### Finding the pressure that gives BaO (NiAs type) a chosen change in volume per atom

This entry seeks the pressure at which BaO (NiAs type) has a change in volume per atom of −7.487 %. A deviation of 0.400 % is accepted. The runs use LDA in SIESTA. Runs are available only at the following settings: 4, 8, 12 and 16 GPa.

At 16 GPa the result is −12.845 %.

The opening run used the extreme setting at one end. Its value lay below the target. The remaining candidates all lie on one side of it. Of these, 8 GPa comes next. It yields −7.550 %. The result matches the target of −7.487 % within the tolerance. The search stops after two runs.